Target: a mean nearest-neighbour distance of 2.703 Å for W (bcc), within 0.001 Å. Variable: pressure. Method: EAM in LAMMPS 22 Jul 2025. Runs are available only at 0, 2.5, 5 and 7.5 GPa.

Run 1 at 0 GPa yields 2.719 Å. Pressure usually brings the atoms closer together. With the value too high, the next run uses 2.5 GPa and gives 2.712 Å.

The last two runs, joined by a straight line, put the target near 5.7 GPa. The run at 5 GPa, the closest setting available, gives 2.705 Å. The step was in the right direction but too small. At 7.5 GPa, further along, the result is 2.699 Å. No setting meets the tolerance. The target 2.703 Å lies between the results of the neighbouring settings 5 GPa and 7.5 GPa, but neither is close enough. The closest is 5 GPa, at 2.705 Å. Linear interpolation between the two reaches the target at about 5.8 GPa.